Task: find which of 14 crystals of space group P-4m2 has a maximum zone-centre phonon frequency without LO shift of 545 cm⁻¹, within 20 cm⁻¹. Maximum zone-centre phonon frequency without LO shift calculated one candidate at a time with PET-OMAD-S in UPET. Earlier calculations give the following mean nearest-neighbour distance for the candidates.

\begin{tabular}{lr}
\hline
candidate & mean nearest-neighbour distance (Å) \\
\hline
CsKMgTe2 & 3.18 \\
GaIn5Bi6 & 3.12 \\
Hg4Se3S & 2.62 \\
MgHgSe2 & 2.59 \\
Cd4Se3S & 2.60 \\
TaNbC2 & 2.08 \\
Mg2SeS & 2.49 \\
Ga3InB2P6 & 2.21 \\
Ga3AlN4 & 1.93 \\
In3CuSb2S2 & 2.56 \\
Sc2ZnCuSi4 & 2.58 \\
Zn4Se3S & 2.40 \\
Li3MgIn4 & 3.01 \\
Sb2AsP & 2.68 \\
\hline
\end{tabular}

Among crystals of space group P-4m2, those with a larger mean nearest-neighbour distance have mostly had a lower maximum zone-centre phonon frequency without LO shift in earlier results, so the search uses mean nearest-neighbour distance as a guide.

The first candidate, TaNbC2, gives 718 cm⁻¹. Above target, so larger mean nearest-neighbour distance next: Zn4Se3S, mean nearest-neighbour distance 2.40 Å, gives 295 cm⁻¹. A line through the last two points gives mean nearest-neighbour distance near 2.21 Å. Ga3InB2P6, at 2.21 Å, is nearest. Result 638 cm⁻¹. After three runs, the search ends here. Judging by the results to date and the rule used to choose candidates, the mean nearest-neighbour distance of the wanted crystal should lie between 2.21 Å and 2.40 Å, but no remaining candidate has a mean nearest-neighbour distance in that interval. The nearest was Ga3InB2P6, with 638 cm⁻¹.